The aim is to find, by calculation with PET-MAD-S 1.6 in UPET 0.3.1, the biaxial strain in the (111) plane for which the in-plane stress of AlRu (CsCl type) equals 2.52 GPa within 0.60 GPa. Calculations are available at -1.5, -0.75, +0.75 and +1.5 % and at no other settings.

We begin at −1.5 %, where the calculation yields −6.50 GPa. It is known that more stretching needs more tensile stress. Given a value that is too low, the search turns to −0.75 %, where the result is −3.15 GPa. The linear estimate from the last two runs is about +0.52 %, and the nearest available setting, +0.75 %, yields 2.93 GPa. The target of 2.52 GPa is thereby met within the tolerance, after three runs in all.

Each of the runs discussed so far appears in the table that follows, arranged in order of execution.

```
strain (%)  in-plane stress (GPa)
−1.5                        −6.50
−0.75                       −3.15
0.75                         2.93
```